**Tuning the volume per atom of AlGaSbAs (R3m) by pressure**

Calculations with PBE in VASP were used to determine at which pressure the volume per atom of AlGaSbAs (R3m) came to 25.40 Å³, within 0.06 Å³. The calculations were restricted to the settings 0, 1, 2 and 3 GPa, and no other values were accessible.

A first run was made at 0 GPa and gave 26.71 Å³.

At this stage the result was too high. It is known that pressure lowers the volume per atom, so the search moved to 2 GPa. There the value was 25.82 Å³.

Drawing a straight line through the last two results placed the target near 2.9 GPa. The closest setting available was 3 GPa, and it gave 25.43 Å³.

This was within the tolerance, and the search ended there.